We look for the strain along [001] under uniaxial stress that brings the minimum direct gap of AlIn5P6 (Cm) to 0.90 eV, with a tolerance of 0.01 eV. Each run uses PBEsol in VASP. Only the settings -1.5, 0, +1.5 and +3 % are available for runs.

At +3 %, the first calculation yields 0.77 eV. Since the first run sits at an end of the available range and falls short of the target, the search continues on the one side that is left. The next run uses 0 % and gives 0.90 eV. The value is within the tolerance, and the search ends after two runs.